Screening of films that contain gallium for a given minimum direct gap

Candidates are taken from 16 films that contain gallium and calculated one by one with GPAW at the LDA level, until one has a minimum direct gap within 0.1 eV of 2.7 eV.

The table lists the mean nearest-neighbour distance of every candidate, taken from earlier calculations.

<table>
<tr><th>candidate</th><th>crystal structure</th><th>film</th><th>mean nearest-neighbour distance (Å)</th></tr>
<tr><td>GaInSb2(11-20)</td><td>R3m</td><td>4.4 Å</td><td>2.6245</td></tr>
<tr><td>Ga3Sb2As(100)</td><td>I-4m2</td><td>8.4 Å</td><td>2.5219</td></tr>
<tr><td>GaAs(10-10)</td><td>wurtzite</td><td>13.7 Å</td><td>2.4133</td></tr>
<tr><td>Ga2O3(0001)</td><td>R-3c</td><td>9.0 Å</td><td>1.8927</td></tr>
<tr><td>Ga2SbAs(110)</td><td>–</td><td>8 Å, Sb at the surface</td><td>2.4567</td></tr>
<tr><td>GaAuTe2(11-20)</td><td>P3m1</td><td>4.4 Å</td><td>2.5677</td></tr>
<tr><td>GaAlAs2(11-20)</td><td>R3m</td><td>10.0 Å</td><td>2.4246</td></tr>
<tr><td>AgGaS2(110)</td><td>I-42d</td><td>7.9 Å</td><td>2.2889</td></tr>
<tr><td>Ga2S3(100)</td><td>Imm2</td><td>3.6 Å</td><td>2.1977</td></tr>
<tr><td>Al2GaP3(010)</td><td>Imm2</td><td>11.7 Å</td><td>2.3331</td></tr>
<tr><td>GaAlP2(100)</td><td>Pmn2_1</td><td>7.7 Å</td><td>2.3155</td></tr>
<tr><td>Ga2AsP(11-20)</td><td>P3m1</td><td>7.8 Å</td><td>2.3462</td></tr>
<tr><td>AlGa4As5(010)</td><td>Cm</td><td>4.0 Å</td><td>2.3829</td></tr>
<tr><td>Ga3AlAs4(010)</td><td>Cm</td><td>7.9 Å</td><td>2.4108</td></tr>
<tr><td>GaInSbAs(11-20)</td><td>R3m</td><td>4.3 Å</td><td>2.5003</td></tr>
<tr><td>RbGaF4(100)</td><td>I-4m2</td><td>11.1 Å</td><td>1.9688</td></tr>
</table>

For films that contain gallium, earlier results indicate that the minimum direct gap is mostly smaller where the mean nearest-neighbour distance is larger. Candidates are selected accordingly.

First calculated: Ga3AlAs4(010), with a minimum direct gap of 1.6 eV.

Since the value is below the target, Ga2S3(100) is chosen for its smaller mean nearest-neighbour distance (2.1977 Å). Result: 2.7 eV.

This crystal is the one that was looked for.